Search among 14 crystals of space group I-42m for a formation energy of -0.72 eV/atom within 0.10 eV/atom, calculating one candidate at a time with SevenNet-l3i5 in SevenNet.

From earlier calculations, the candidates have the following volumes per atom.

```json
[
  {"candidate": "LaSc2BiO6", "volume per atom (Å³)": 13.41},
  {"candidate": "BaAg2GeSe4", "volume per atom (Å³)": 27.87},
  {"candidate": "NaMn2InTe4", "volume per atom (Å³)": 35.14},
  {"candidate": "ZrHf3Se8", "volume per atom (Å³)": 24.01},
  {"candidate": "SrFePb2S6", "volume per atom (Å³)": 26.55},
  {"candidate": "BaTiAl2O6", "volume per atom (Å³)": 10.97},
  {"candidate": "ZrHf2SnO8", "volume per atom (Å³)": 11.63},
  {"candidate": "LiLaSn2O6", "volume per atom (Å³)": 13.07},
  {"candidate": "Cu2HgGeS4", "volume per atom (Å³)": 20.48},
  {"candidate": "Ti6NbCo16Mo", "volume per atom (Å³)": 12.30},
  {"candidate": "ZrHf3O8", "volume per atom (Å³)": 11.39},
  {"candidate": "KYNb2O6", "volume per atom (Å³)": 13.02},
  {"candidate": "BaZrAl2O6", "volume per atom (Å³)": 11.04},
  {"candidate": "ZrHf3S8", "volume per atom (Å³)": 20.82}
]
```

In earlier results for crystals of space group I-42m, the formation energy is mostly higher when the volume per atom is larger. This is used to pick candidates.

ZrHf3S8 first: -1.33 eV/atom.

The value lies below the target, and a candidate with a larger volume per atom is taken: ZrHf3Se8 (24.01 Å³), which gives -1.07 eV/atom.

Linear estimate from the last two results: volume per atom about 28.30 Å³. Closest remaining is BaAg2GeSe4, at 27.87 Å³, giving -0.73 eV/atom.

That meets the target. The search ends with this crystal after three runs.